Using PET-OMat-S in UPET 0.3.1, we calculate the maximum zone-centre phonon frequency without LO shift of 13 crystals of space group I4_1md one at a time until one reaches 389 cm⁻¹, within 20 cm⁻¹. For reference, the table lists the mean nearest-neighbour distance of each candidate, taken from earlier calculations.

| candidate | mean nearest-neighbour distance (Å) |
|---|---|
| VGeO4 | 1.9130 |
| CeAlSn | 2.8606 |
| ZrNbCN | 2.2432 |
| HfNbCN | 2.2352 |
| LiAlGe | 2.6313 |
| TiWN | 2.0442 |
| HfVO4 | 1.9706 |
| NbN | 2.2382 |
| LaAlPb | 2.9487 |
| B2TeS2 | 2.0062 |
| NbVO4 | 1.9939 |
| TaAs | 2.6219 |
| WMoC | 2.0645 |

Among crystals of space group I4_1md, a larger mean nearest-neighbour distance has mostly gone together with a lower maximum zone-centre phonon frequency without LO shift in earlier results. This trend, which we apply only within crystals of space group I4_1md, guides our choice.

LaAlPb is calculated first, and its maximum zone-centre phonon frequency without LO shift is 288 cm⁻¹.

As this falls short, the next choice is CeAlSn, whose mean nearest-neighbour distance of 2.8606 Å is smaller, and its result is 330 cm⁻¹.

The linear estimate from the last two results is a mean nearest-neighbour distance of roughly 2.7368 Å. Among those left, LiAlGe, at 2.6313 Å, is nearest, and its calculation gives 380 cm⁻¹.

This is the crystal we were looking for, so the search ends here after three runs.